For Sn2OF2 (C2/m), the minimum direct gap depends on biaxial strain in the (001) plane. Which value gives 2.639 eV, within 0.007 eV? rev-vdW-DF2 calculations in VASP decide. Only a limited set of settings is available. It consists of -1, -0.5, 0, +0.5 and +1 %.

First try: 0 %. This gives 2.565 eV. That is too low. One run does not show which way to go. So a second run follows at -0.5 %. It gives 2.530 eV.

Next comes a linear estimate. The last two runs point to about +1.06 %. At +1 %, the closest setting, the result is 2.636 eV. The result matches 2.639 eV within the tolerance. We stop here.